Protocol: the thickness of a film with (110) faces needed for a target band gap of AgGaS2 (I-42d)

The question is at which thickness of a film with (110) faces the band gap of AgGaS2 (I-42d) reaches 1.541 eV, within 0.050 eV. I answer it with LDA calculations in GPAW. Before these calculations, I had relaxed the crystal structures with PBEsol. The protocol allows runs at 4, 8, 12 and 16 Å and at no other settings.

At 8 Å, the first calculation yields 1.647 eV. The value is too high, but I do not yet know the direction. At 12 Å, I obtain 1.523 eV. This is close enough to 1.541 eV, so no further run is needed.